The aim is to find the biaxial strain in the (001) plane at which Ca3In (Fm-3m) has an in-plane stress of 0.453 GPa, to within 0.040 GPa. Calculations were carried out with MACE-MPA-0 in MACE. Only the following settings can be computed: -2, -1, +1 and +2 %.

The search begins at -1 %, where the result is -0.209 GPa. The result up to this point is too low. Given that more stretching needs more tensile stress, the setting +2 % is taken next, and it gives 0.441 GPa. This value meets the target within the tolerance, and the search is therefore complete.